### Finding the biaxial strain in the (0001) plane that gives Zn2GeSnO6 (R3) a chosen density

Calculations with MACE-MPA-0 in MACE 0.3.16 are used to find out at which biaxial strain in the (0001) plane the density of Zn2GeSnO6 (R3) equals 6.121 g/cm³, within 0.009 g/cm³. Only the following settings are available for runs: 0, +0.75, +1.5 and +2.25 %.

We begin at +0.75 % and obtain 6.179 g/cm³. Here stretching a crystal usually lowers its density. With the value so far too high, that places the next run at +1.5 %, and the result there is 6.119 g/cm³. This result is close enough to the target of 6.121 g/cm³, and we stop here after two runs. If we interpolate between the runs, we find that 6.121 g/cm³ itself would be reached near +1.475 %.